## Determination of the strain along [001] under uniaxial stress at which HfSiO4 (I4_1/amd) attains a specified volume per atom

For HfSiO4 (I4_1/amd), the strain along [001] under uniaxial stress is to be found at which the volume per atom equals 10.703 Å³ within 0.004 Å³. Runs are made with r2SCAN in VASP. The available settings are restricted to -1, -0.5, 0, +0.5 and +1 %.

Starting at 0 %, the calculation yields 10.683 Å³. So far the value is too low. It is known that stretching a crystal usually gives it more volume, and the search is therefore moved to +0.5 %, where 10.704 Å³ results. Agreement with the target within the tolerance is reached, and the search is closed, two runs having been made. The exact target, 10.703 Å³, corresponds to about +0.476 % when the runs are interpolated.